Using PBE in VASP, we look for the biaxial strain in the (001) plane at which WSnO5 (Pm) reaches a minimum direct gap of 0.94 eV, allowing 0.01 eV either way. We relaxed the structures with PBEsol first and then ran the calculations on them. Only a fixed set of settings is available for runs, namely -1.6, -0.8, 0, +0.8 and +1.6 %.

Starting at 0 %, we get 1.03 eV. The value is too high, but one run does not show the direction. We try +0.8 % next and get 0.99 eV. From a straight line through the last two points, the target should be at roughly +1.80 %. At +1.6 %, the nearest setting, we get 0.95 eV. This is close enough to the target of 0.94 eV, which ends the search after three runs.

Below is the complete run log for this search, in the order the runs were made.

```
strain (%)	minimum direct gap (eV)
0	1.03
0.8	0.99
1.6	0.95
```